For LaYAl2O6 (R32), the biaxial strain in the (0001) plane was sought at which the calculated density equals 6.10 g/cm³ within 0.01 g/cm³. All runs used PBEsol in GPAW. Runs are restricted to -2.4, -1.6, -0.8 and 0 %.

A value of 5.96 g/cm³ is obtained in the first run, at 0 %. The value obtained so far is too low. Since stretching a crystal usually lowers its density, the next run uses −1.6 %, which gives 6.10 g/cm³. The result meets the target of 6.10 g/cm³ within the tolerance, which ends the search.